Calculations with PBE in VASP 6.6.1 are used to find out at which pressure the lattice parameter a of Pb6SeS5 (C2/m) equals 12.9745 Å, to within 0.0300 Å. Calculations are possible at 0, 2, 4 and 8 GPa. Settings in between these values are not covered.

At 2 GPa, the first calculation gives 13.3289 Å.

The next setting follows from the fact that pressure usually shortens the lattice parameters. Since the value so far is too high, the run is made at 4 GPa, and the result is 13.1959 Å.

A straight line through the last two runs reaches the target at about 7.3 GPa. The nearest available setting is 8 GPa, which gives 12.9658 Å.

This result is within the tolerance, so the search ends here.